# A crystal with the wanted density of states near the Fermi level among crystals of space group Immm that contain nitrogen

I search 10 crystals of space group Immm that contain nitrogen for a density of states near the Fermi level of 0.43 states/eV per atom, within 0.01 states/eV per atom. Each candidate gets its own PBEsol calculation in VASP.

The table below lists the volume per atom of each candidate from earlier calculations.

| candidate | volume per atom (Å³) |
|---|---|
| Hf3C2N | 11.9 |
| Ti2MoN3 | 9.5 |
| Zr3CN2 | 12.1 |
| Hf3CN2 | 11.6 |
| Ti3CN2 | 9.5 |
| Ti4TaN5 | 9.6 |
| Zr3Hf2C2N3 | 12.0 |
| ZrV4N5 | 9.2 |
| Ti2WN3 | 9.5 |
| YSc2B2N5 | 10.3 |

For crystals of space group Immm that contain nitrogen, earlier results show the density of states near the Fermi level mostly falling as the volume per atom rises. I use this to pick the next candidate.

For Zr3CN2, the first candidate, the density of states near the Fermi level comes out at 0.29 states/eV per atom. Since the result lies below the target, I pick Hf3CN2, whose volume per atom is smaller at 11.6 Å³. It gives 0.25 states/eV per atom. Against the rule of thumb, Hf3CN2 takes me further from the target. Clearly more than the volume per atom matters. Since the result lies below the target, I pick YSc2B2N5, whose volume per atom is smaller at 10.3 Å³. It gives 0.17 states/eV per atom. YSc2B2N5 breaks the rule of thumb and lands further from the target. The volume per atom is only part of it. Since the result lies below the target, I pick ZrV4N5, whose volume per atom is smaller at 9.2 Å³. It gives 0.71 states/eV per atom. The linear estimate from the last two results points to a volume per atom of about 9.8 Å³. Ti4TaN5 is nearest among those left, with 9.6 Å³, and comes out at 0.43 states/eV per atom. That is within the tolerance, so this is the crystal the search was for.